The question is which of 12 films with (10-11) faces reaches an ionisation energy of 4.35 eV, within 0.10 eV. We answer it by calculating one candidate after the other with PBE in GPAW. The band gap of each candidate is known from earlier calculations and is listed below.

| candidate | crystal structure | film | band gap (eV) |
|---|---|---|---|
| CaZn2As2(10-11) | P-3m1 | 9.7 Å | 0.78 |
| CaZn2Sb2(10-11) | P-3m1 | 6.9 Å | 0.59 |
| Hf2P2S(10-11) | P-3m1 | 6.2 Å | 0.46 |
| BaCd2Sb2(10-11) | P-3m1 | 3.7 Å | 0.68 |
| Si(10-11) | R-3 | 5.8 Å, H-capped | 1.19 |
| GeO2(10-11) | P3_221 | 10.5 Å | 0.97 |
| BaMg2Sb2(10-11) | P-3m1 | 7.4 Å | 0.94 |
| TiO2(10-11) | P3_121 | 7.8 Å | 3.37 |
| Ge(10-11) | P6_3/mmc | 17.1 Å, H-capped | 0.33 |
| In2S3(10-11) | R-3c | 5.5 Å | 1.39 |
| B6P(10-11) | R-3m | 9.5 Å | 0.00 |
| NaSbO3(10-11) | R-3 | 18.0 Å | 1.79 |

A useful guide comes from earlier results for films with (10-11) faces. Those with a larger band gap mostly have a higher ionisation energy, so we pick candidates with this in mind.

We begin with CaZn2As2(10-11), for which the calculation gives 4.66 eV. This is too high, so we turn to a crystal with a smaller band gap: CaZn2Sb2(10-11), whose band gap is 0.59 eV. It gives 4.32 eV. That is close enough to the target of 4.35 eV, so this crystal is our answer.